### Determination of the strain along [0001] under uniaxial stress that yields a prescribed band gap in NaN3 (R-3m)

For NaN3 (R-3m), the strain along [0001] under uniaxial stress giving a band gap of 4.50 eV within 0.01 eV is searched for, using r2SCAN as implemented in GPAW 26.7.0. The settings considered here are restricted to 0, +1, +2 and +3 %.

At +3 %, a value of 4.39 eV is obtained.

The first calculation used the setting at one end of the range and gave a value below the target. The search was accordingly restricted to the remaining side, where +1 % yielded 4.46 eV.

From a straight line through the two most recent results, the target is expected at about -0.1 %. The run is made at 0 %, the nearest available setting, and gives 4.50 eV.

With this value, the target of 4.50 eV is met within the tolerance, so the search was ended after three runs.

For reference, the runs discussed above are collected in the table below in the sequence in which they were carried out.

```
strain (%),band gap (eV)
3,4.39
1,4.46
0,4.50
```